A crystal with a density of 4.575 g/cm³ (tolerance 0.100 g/cm³) is sought among 11 crystals that contain magnesium. Each candidate is calculated in turn, using PBE in VASP 6.6.1. Candidates and their mean atomic masses, known in advance:

| candidate | structure | mean atomic mass (u) |
|---|---|---|
| Mg5Zn2O7 | I4/mmm | 26.02 |
| MgAg6O4 | P6_3mc | 66.87 |
| Mg2ZnCdO4 | Cm | 36.30 |
| MgZn3Cd3O7 | Cm | 47.83 |
| Mg3SeS2 | P-3m1 | 36.00 |
| Mg2ZnCdSe4 | P4mm | 67.79 |
| LiMg6FeO8 | P4/mmm | 21.04 |
| Mg2Pb3SeS4 | R3m | 87.74 |
| Mg2GeSe3 | P-3m1 | 59.69 |
| Mg2Zn2SiGeO8 | Cm | 29.15 |
| MgMn3F8 | Immm | 28.43 |

Previous results show that, for crystals that contain magnesium, the mean atomic masses and densities mostly rise together: a higher mean atomic mass goes with a higher density. The choice was made accordingly.

The first candidate is LiMg6FeO8. Its density comes out as 3.697 g/cm³. This is too low, so a crystal with a higher mean atomic mass is taken next: Mg3SeS2, with 36.00 u. It gives 3.181 g/cm³. Contrary to expectation, Mg3SeS2 lies further from the target. So the mean atomic mass alone does not decide the outcome, and the search goes on. To raise the value, MgAg6O4 is calculated (mean atomic mass 66.87 u, higher): 7.655 g/cm³. A straight line through the last two results puts the target at a mean atomic mass of about 45.62 u. Of those left, MgZn3Cd3O7 comes nearest (47.83 u) and gives 5.619 g/cm³. From a straight line through the latest two points, a mean atomic mass of about 38.07 u is expected. Mg2ZnCdO4 (36.30 u) is calculated next: 4.513 g/cm³. This result meets the target of 4.575 g/cm³, so the crystal sought has been found, after five runs.